The search covers 11 crystals that contain oxygen, with the goal of a bulk modulus of 55 GPa within 3 GPa. One candidate at a time is calculated with SevenNet-0, run in SevenNet. The table below gives the volume per atom of each candidate, taken from earlier calculations.

\begin{tabular}{lr}
\hline
candidate & volume per atom (Å³) \\
\hline
ZrTiGe2O6 (R3m) & 13.83 \\
Nb3VO8 (P2/m) & 12.29 \\
CaMg2CdO4 (Cm) & 14.89 \\
AlGa3O6 (R3) & 9.73 \\
Ti2CdSnO6 (R3) & 13.01 \\
KSbO2 (R-3m) & 16.97 \\
YNbO4 (P-1) & 12.92 \\
BaSrGe2O6 (P4/mmm) & 12.07 \\
NaFeAsO4 (Pnma) & 13.00 \\
Ba2TiPbO6 (P4mm) & 15.08 \\
YSc2AlO6 (R-3) & 12.09 \\
\hline
\end{tabular}

Earlier results for crystals that contain oxygen show that those with a larger volume per atom mostly have a lower bulk modulus. This trend guides the choice of the next candidate.

1. The first calculation, for Nb3VO8, yields a bulk modulus of 148 GPa.
2. The result lies above the target, so the next choice is Ba2TiPbO6, with a larger volume per atom of 15.08 Å³. This gives 99 GPa.
3. Since the last result is too high, KSbO2 is chosen next for its larger volume per atom of 16.97 Å³. The calculation gives 54 GPa.

This is the crystal the search was looking for, so no further candidates need to be checked.